Target: a mean nearest-neighbour distance of 3.1255 Å for Bi2Te (P-3m1), within 0.0007 Å. To get there, the biaxial strain in the (0001) plane is changed and each run is calculated in VASP with PBE+D3. Runs can be done only at -0.75, 0, +0.75 and +1.5 %.

Run 1, at +0.75 %, yields 3.1320 Å. Stretching a crystal usually moves its atoms apart. With the value too high, that points to 0 % as the next setting. Result: 3.1268 Å.

Moving further in the same direction, to -0.75 %, gives 3.1233 Å. Neighbouring settings -0.75 % and 0 % bracket 3.1255 Å, and neither result is within the tolerance. So no setting is found. 0 % comes closest with 3.1268 Å. Interpolating linearly gives about -0.28 % for the target.